For GaInAsP (P3m1), the minimum direct gap is to reach 0.244 eV, within 0.008 eV. The biaxial strain in the (11-20) plane needed for this is found with WC calculations in SIESTA. These calculations start from structures relaxed with PBEsol. The available runs are limited to -0.5, 0, +0.5 and +1 %.

Starting at 0 %, the value is 0.317 eV. This lies above the target. To find the direction, a second run is made at -0.5 %. The result is 0.332 eV. This step went in the wrong direction. A run on the other side, at +1 %, gives 0.177 eV. A linear estimate from the last two runs puts the target near +0.35 %. The closest available setting is +0.5 %, which gives 0.248 eV. This is within the tolerance. The search ends here.